The question here is at which biaxial strain in the (0001) plane the mean nearest-neighbour distance of Nb4PC2S (P-6m2) reaches 2.3214 Å, within 0.0020 Å, and calculations with PBE in the unnamed code are used to answer it. Only the settings -2.4, -1.2, 0, +1.2 and +2.4 % are open to calculation, which means that the value in question has to be located within this fixed set.

At 0 %, the starting point, the result is 2.3115 Å. It is known that stretching a crystal usually moves its atoms apart. With the current value too low, this fixes the side on which the search must continue, and the run with +1.2 % returned 2.3207 Å. The value is within the tolerance, so the search stops at this point.